This search goes through 17 crystals of space group Cm to find one with a Debye temperature of 184.6 K within 6.0 K. Candidates are calculated one by one using Stillinger-Weber in LAMMPS.

Here are the volumes per atom of the candidates, all from earlier calculations.

| candidate | volume per atom (Å³) |
|---|---|
| CdHgS2 | 24.98 |
| Zn3Cd5S8 | 22.83 |
| ZnHg2SeS2 | 24.23 |
| ZnHg5Te3Se3 | 29.90 |
| Zn3Te2S | 25.45 |
| Zn4CdSeS4 | 21.46 |
| Cd2HgSeS2 | 25.86 |
| Cd3TeSeS | 28.61 |
| Cd3Hg2Te4S | 31.83 |
| Zn5Te2Se2S | 24.53 |
| Zn2Cd3Te2Se2S | 27.20 |
| Cd3HgTe3Se | 32.31 |
| ZnHg3Se4 | 26.70 |
| ZnHg3Se2S2 | 25.23 |
| ZnCd4S5 | 23.74 |
| Zn3HgTe2SeS | 26.03 |
| ZnCd6S7 | 24.06 |

Among crystals of space group Cm, a larger volume per atom mostly goes with a lower Debye temperature, according to earlier results. That helps us decide which candidate to try. First we calculate Cd3TeSeS and get 244.5 K. That is too high, so we move to a crystal with a larger volume per atom: Cd3HgTe3Se, at 32.31 Å³. It gives 185.1 K. Its value is close enough to 184.6 K, which makes it the crystal we wanted. The search took two runs.